# Finding the share of Na replaced by Li at which Na (hcp) reaches a given product of resistivity and mean free path

A value of the share of Na replaced by Li is looked for at which the product of resistivity and mean free path of Na (hcp) lies within 0.500 ×10⁻¹⁶ Ω m² of 12.339 ×10⁻¹⁶ Ω m². The calculations are done in SIESTA with LDA. A different method, PBEsol, had been used to relax the crystal structures before these calculations were made. Calculations can be run only at the following settings: 0, 33.3, 83.3 and 100 %.

A value of 13.914 ×10⁻¹⁶ Ω m² is found in the first run, which is made at 0 %.

The first run was made at an end of the range, and the value obtained was too high. Only the settings on one side therefore remain, so 33.3 % is tried next. It gives 13.513 ×10⁻¹⁶ Ω m².

The target has not yet been reached, although the last step went the right way. A run further on, at 100 %, gives 9.671 ×10⁻¹⁶ Ω m².

The target lies between the results at 33.3 % and 100 %, so the next run is made at 83.3 %, between the two. It gives 11.098 ×10⁻¹⁶ Ω m².

The search ends here without success. Between 33.3 % and 83.3 % there is no further setting, and the target of 12.339 ×10⁻¹⁶ Ω m² is passed somewhere between their results, yet both lie outside the tolerance. 33.3 % gives the nearest value, 13.513 ×10⁻¹⁶ Ω m². Interpolating linearly, about 58 % would be needed.